### Crystals that contain magnesium: screening by longitudinal speed of sound

Target: a longitudinal speed of sound of 8.283 km/s ± 0.200 km/s, sought among 11 crystals that contain magnesium. Each candidate is a separate PBEsol calculation in VASP.

The candidates and their volumes per atom, as obtained in earlier calculations, are as follows:

```
candidate          structure  volume per atom (Å³)
MgScSe2I                P2/m                  27.2
Mg2AsI                   R3m                  31.2
Mg2TeS                   R3m                  27.5
CaMgO2                  R-3m                  11.4
Mg7ZnSe8                Cmmm                  20.0
CaMgAlAgS4               I-4                  23.3
MgSn3S4                Pm-3m                  22.4
MgHgS2                  P3m1                  24.0
MgTiN2                 I-42d                  12.4
CaMg2CdSe4                Cm                  28.6
CsMgF3      cubic perovskite                  14.5
```

Earlier results for crystals that contain magnesium show that those with a larger volume per atom mostly have a lower longitudinal speed of sound, and this guided the choice of candidates.

1. First candidate: Mg2AsI, 3.313 km/s.
2. Too low. Moving to a smaller volume per atom, the search takes CaMgO2, at 11.4 Å³, which returns 8.420 km/s.

The result lies within the tolerance, which makes this the crystal being looked for.